# Notes on biaxial strain in the (001) plane and the target density of SrSiO3 (cubic perovskite)

Question: at which biaxial strain in the (001) plane does the density of SrSiO3 (cubic perovskite) reach 5.62 g/cm³, within 0.01 g/cm³? Calculations with r2SCAN in VASP are used to find out. Runs can be done only at -1.5, -1, -0.5 and 0 %.

First run at 0 %: 5.53 g/cm³. So far the value is too low. Known from physics: stretching a crystal usually lowers its density. Next run uses -1 % and gives 5.59 g/cm³. Drawing a straight line through the two latest results points to roughly -1.50 %. At -1.5 %, the nearest setting, the value is 5.62 g/cm³. Target reached, and the search ends after three runs.